### Finding a crystal with a chosen formation energy among crystals of space group I4_1md

To find which of 12 crystals of space group I4_1md has a formation energy of −0.79 eV/atom within 0.07 eV/atom, candidates are calculated one at a time with r2SCAN in VASP. Earlier calculations give the volume per atom of each candidate, as listed below.

```
candidate  volume per atom (Å³)
Ba2O3                    19.231
IrRuO4                   10.591
NbAs                     17.569
TaAlO4                   10.327
W2Si3Ge                  13.836
TaAlS4                   19.831
CaPdTe                   25.205
WSiO4                     9.453
IrWO4                    11.189
TaAlSe4                  23.269
In2TeS2                  32.185
SiGeO4                    8.563
```

For crystals of space group I4_1md, earlier results suggest that the formation energy is mostly higher where the volume per atom is larger. The choice of candidates follows this trend. Starting with TaAlS4, the formation energy comes out at −1.01 eV/atom. The value falls short of the target. Next is TaAlSe4, which has a larger volume per atom (23.269 Å³), and it gives −0.72 eV/atom. Since the value is within the tolerance, this crystal is the answer, and no further crystals need to be checked.